**Finding the biaxial strain in the (0001) plane at which ZrHf3Mo8 (R3m) reaches a chosen density**

Calculations with PET-OMAD-S in UPET 0.3.1 are used to find out which biaxial strain in the (0001) plane brings the density of ZrHf3Mo8 (R3m) to 10.964 g/cm³, to within 0.010 g/cm³. Only a fixed set of settings is available for the runs, namely -1.6, -0.8, 0, +0.8 and +1.6 %.

The value at −0.8 %, the first setting tried, is 11.027 g/cm³. The current result is too high. From physics it is known that stretching a crystal usually lowers its density. Following this, the next run used 0 % and gave 10.957 g/cm³. Since this lies within the tolerance, no further runs are needed. If the runs are interpolated, the setting for exactly 10.964 g/cm³ comes out as about −0.080 %.